### Finding a crystal with a set minimum direct gap among films that contain aluminium

Among 12 films that contain aluminium, which reaches a minimum direct gap of 1.437 eV to within 0.070 eV? VASP calculations with PBE, one candidate at a time, will tell.

Table: mean nearest-neighbour distance of each candidate, from earlier calculations.

```
candidate           crystal structure                   film  mean nearest-neighbour distance (Å)
Al2InSb2As(11-20)                P3m1                  8.7 Å                                 2.62
Al2Ga2SbP2N(11-20)                  –  8 Å, N at the surface                                 2.17
InAlSb2(11-20)                    R3m                  6.8 Å                                 2.73
GaAlN2(11-20)                    P3m1                  7.9 Å                                 1.87
AlB2N3(100)                     I-4m2                  6.8 Å                                 1.60
Al5As2P3(100)                    Imm2                  5.9 Å                                 2.38
ScAlN2(110)                    P4/mmm                  8.6 Å                                 2.08
Al2O3(010)                       Pnnm                 19.4 Å                                 1.73
VAlO4(100)                      I-4m2                  5.5 Å                                 1.77
Al2GaIn2P5(010)                    Cm                  6.0 Å                                 2.40
Al4SbAs3(11-20)                   R3m                 10.4 Å                                 2.49
Al3Ga2Sb4As(11-20)                R3m                  6.5 Å                                 2.62
```

The mean nearest-neighbour distance serves as a guide here, since earlier results for films that contain aluminium show that a larger mean nearest-neighbour distance mostly comes with a smaller minimum direct gap. The calculation for Al5As2P3(100), the first candidate, yields 0.549 eV. Too low, so next comes a crystal with a smaller mean nearest-neighbour distance: GaAlN2(11-20), at 1.87 Å. It gives 2.034 eV. A straight line through the last two results gives a target mean nearest-neighbour distance of about 2.08 Å. ScAlN2(110), at 2.08 Å, is the closest one left and yields 1.398 eV. This crystal matches the target value 1.437 eV, so the search stops after three runs.